Among 16 point defects in crystals that contain antimony, a crystal with a change in volume per atom of 2.90 % (tolerance 0.20 %) is sought. Candidates are calculated one after the other with CHGNet 0.3.0 using the chgnet package.

Earlier calculations have given the distance to the site's neighbours for every candidate. These values are collected below.

```json
[
  {"candidate": "Al3Ga2InSb6", "crystal structure": "P3m1", "defect": "Mg-doped, cell of 36 atoms", "mean distance to neighbours (Å)": 2.7977},
  {"candidate": "Li2NbSbO6", "crystal structure": "R3", "defect": "Cd-doped, cell of 40 atoms", "mean distance to neighbours (Å)": 2.3713},
  {"candidate": "In5Sb3As2", "crystal structure": "R3m", "defect": "Sn-doped, cell of 30 atoms", "mean distance to neighbours (Å)": 2.8477},
  {"candidate": "Li2TaSbO6", "crystal structure": "R3", "defect": "Mo-doped, cell of 40 atoms", "mean distance to neighbours (Å)": 2.0037},
  {"candidate": "Al5InSb6", "crystal structure": "Pm", "defect": "Sn-doped, cell of 24 atoms", "mean distance to neighbours (Å)": 2.8697},
  {"candidate": "In4SbAs3", "crystal structure": "P-43m", "defect": "Te-doped, cell of 32 atoms", "mean distance to neighbours (Å)": 2.9367},
  {"candidate": "Ru2SbP", "crystal structure": "Pmn2_1", "defect": "12.5% Se", "mean distance to neighbours (Å)": 2.6745},
  {"candidate": "InSb", "crystal structure": "zinc blende", "defect": "25% Gd", "mean distance to neighbours (Å)": 2.9985},
  {"candidate": "GaSb", "crystal structure": "zinc blende", "defect": "Mn-doped, cell of 32 atoms", "mean distance to neighbours (Å)": 2.6591},
  {"candidate": "Al3Sb2As", "crystal structure": "P3m1", "defect": "Se-doped, cell of 36 atoms", "mean distance to neighbours (Å)": 2.6511},
  {"candidate": "AlIn6Sb4P3", "crystal structure": "R3m", "defect": "Zn-doped, cell of 42 atoms", "mean distance to neighbours (Å)": 2.5185},
  {"candidate": "AlGa2Sb2P", "crystal structure": "P3m1", "defect": "Ge-doped, cell of 24 atoms", "mean distance to neighbours (Å)": 2.4993},
  {"candidate": "AlGa2InSb3P", "crystal structure": "Pm", "defect": "Ge-doped, cell of 32 atoms", "mean distance to neighbours (Å)": 2.5579},
  {"candidate": "Ga5Sb2As2P", "crystal structure": "Imm2", "defect": "20% Pb", "mean distance to neighbours (Å)": 2.9799},
  {"candidate": "SrCu2Sb2", "crystal structure": "P4/nmm", "defect": "12.5% Cd", "mean distance to neighbours (Å)": 2.8017},
  {"candidate": "Ga2In4Sb3P3", "crystal structure": "Pmm2", "defect": "Si-doped, cell of 24 atoms", "mean distance to neighbours (Å)": 2.5573}
]
```

Earlier results for point defects in crystals that contain antimony show that a larger distance to the site's neighbours mostly goes with a larger change in volume per atom. This is used to guide the choice of candidates.

Starting with SrCu2Sb2 with 12.5% Cd, the result is 0.21 %. Too low a value calls for a larger distance to the site's neighbours, and InSb with 25% Gd, with 2.9985 Å, is calculated next, yielding 2.78 %. This is the crystal that was sought, and the search ends after two runs.